The question here is at which isotropic strain the band gap of PbSe (rock salt) reaches 0.67 eV, within 0.01 eV. We answer it with r2SCAN calculations in the unnamed code. The available settings are limited to 0, +0.5, +1, +1.5, +2, +2.5 and +3 %.

The first run, at +0.5 %, gives 0.71 eV. Too high so far. To see which way the value moves, we make a second run at +1 %, which gives 0.76 eV. From a straight line through the previous two runs, the estimate is about +0.10 %. The next run is at 0 %, as near to it as we can get, giving 0.67 eV. That does it: 0 % gives 0.67 eV, close enough to the target of 0.67 eV. In all, we made three runs.